Pressure needed for a given Fermi velocity in CoPd3 (P4/mmm)

Target for CoPd3 (P4/mmm): Fermi velocity of 3.895 ×10⁵ m/s, tolerance 0.020 ×10⁵ m/s. The setting varied is pressure. Calculations use PBEsol in VASP. The available settings are 0, 4, 8 and 16 GPa, and no others can be run.

Run 1: 8 GPa, result 3.858 ×10⁵ m/s. Below target. One run does not show which way to go, so 0 GPa is tried next: 2.011 ×10⁵ m/s. Direction reversed. Run at 16 GPa returns 3.945 ×10⁵ m/s. The search ends without a match. The target of 3.895 ×10⁵ m/s falls between the results for 8 GPa and 16 GPa, two neighbouring settings, and both miss the tolerance. 8 GPa comes closest, with 3.858 ×10⁵ m/s. Linear interpolation puts the target near 11.4 GPa.

The table below lists every run from this entry in order of execution.

```
pressure (GPa),mean Fermi velocity (×10⁵ m/s)
8,3.858
0,2.011
16,3.945
```